**Finding the biaxial strain in the (010) plane that gives SiCO4 (P2_1) a target density**

Using Quantum ESPRESSO with PBE, we search for the biaxial strain in the (010) plane at which SiCO4 (P2_1) has a density of 2.612 g/cm³, to within 0.006 g/cm³. Runs can be done at 0, +0.8, +1.6 and +2.4 %, but not at any setting in between or beyond.

The search begins at +2.4 %, with a result of 2.503 g/cm³. The current result is too low. Given that stretching a crystal usually lowers its density, the setting +0.8 % is the sensible next step, and it yields 2.576 g/cm³. A straight line through the last two runs reaches the target at about +0.01 %. The nearest available setting is 0 %, which gives 2.614 g/cm³. That meets the target of 2.612 g/cm³. The search is complete after three runs.